I want to find which of the 10 crystals that contain germanium reaches a maximum zone-centre phonon frequency without LO shift of 146.93 cm⁻¹, within 30.00 cm⁻¹. To answer this I calculate one candidate at a time with PET-OMat-S in UPET.

The table below lists the mean nearest-neighbour distance of each candidate from earlier calculations.

\begin{tabular}{lrr}
\hline
candidate & structure & mean nearest-neighbour distance (Å) \\
\hline
Si4Ge4SnC & R3m & 2.298 \\
VCuGe2O6 & R3 & 1.923 \\
GeSn3C2 & I-4m2 & 2.317 \\
Ca2GeSn & Amm2 & 2.974 \\
Mg2SiGeN4 & P2\_1 & 1.864 \\
Ge3Se2S & I4/mmm & 2.750 \\
Ge2Bi2Te5 & Cm & 2.861 \\
Pt2SiGe & P2\_1 & 2.468 \\
NiPtGe & P3m1 & 2.427 \\
Si3Ge3N8 & C2 & 1.773 \\
\hline
\end{tabular}

Earlier results for crystals that contain germanium show that those with a larger mean nearest-neighbour distance mostly have a lower maximum zone-centre phonon frequency without LO shift. This relation guides the choice among the candidates.

For Pt2SiGe, the first candidate, I get 362.28 cm⁻¹. The value lies above the target, which points to a larger mean nearest-neighbour distance. The next candidate is Ge3Se2S, with 2.750 Å, and it yields 164.89 cm⁻¹. That matches the target of 146.93 cm⁻¹, and the search ends after two runs.